Candidates among films with (001) faces with a prescribed electron affinity

Which of 13 films with (001) faces has an electron affinity of 3.91 eV, within 0.10 eV? The electron affinity is calculated for one candidate at a time, with PBE in SIESTA. The crystal structures had been relaxed with PBEsol before these calculations. Listed below, for each candidate, is the band gap as obtained in earlier calculations.

| candidate | crystal structure | film | band gap (eV) |
|---|---|---|---|
| MgTa2O6(001) | P4_2/mnm | 4.6 Å | 1.60 |
| Mg6SiGe2(001) | Immm | 13.5 Å | 0.50 |
| SrZrO3(001) | Pnma | 8.6 Å | 3.54 |
| KNa2SbS4(001) | I-42m | 3.9 Å | 2.45 |
| Zn3W3Se4O8(001) | – | 7 Å, Se at the surface | 0.32 |
| GeO2(001) | rutile | 4.3 Å | 0.49 |
| HfTiO4(001) | P2_1 | 5.1 Å | 2.87 |
| NaVO3(001) | C2/c | 8.3 Å | 2.76 |
| BaZrS3(001) | Pnma | 10.4 Å | 0.91 |
| TiO2(001) | I4_1/amd | 7.2 Å | 1.56 |
| La2CdSnO6(001) | P2_1/c | 9.0 Å | 2.02 |
| SnSO(001) | P2_13 | 11.5 Å | 1.01 |
| ZnWO4(001) | – | 7 Å, O at the surface | 2.21 |

The choice was guided by earlier results for films with (001) faces, in which the electron affinity is mostly smaller where the band gap is larger.

The search begins with BaZrS3(001), which gives 4.75 eV. A crystal with a larger band gap is required, as the last value is too high. TiO2(001), whose band gap is 1.56 eV, yields 4.45 eV. The straight line through the two latest results indicates a band gap of about 2.73 eV. Among those left, NaVO3(001), at 2.76 eV, is nearest. It yields 3.97 eV. The target of 3.91 eV is matched within the tolerance by this crystal, and the search was closed after three runs.